Target for TaVBe2C2 (P-6m2): a volume per atom of 8.810 Å³, within 0.010 Å³. I change the biaxial strain in the (10-10) plane and calculate each setting with PBE in VASP. I can only run the calculations at -0.75, 0, +0.75 and +1.5 %.

Run 1 at +1.5 %: 8.903 Å³. Result is too high. From physics, stretching a crystal usually gives it more volume. Next I ran 0 %, and it gave 8.721 Å³. The last two runs, joined by a straight line, point to about +0.73 %. The closest I can take is +0.75 %, which gives 8.810 Å³. Close enough to 8.810 Å³. Search done.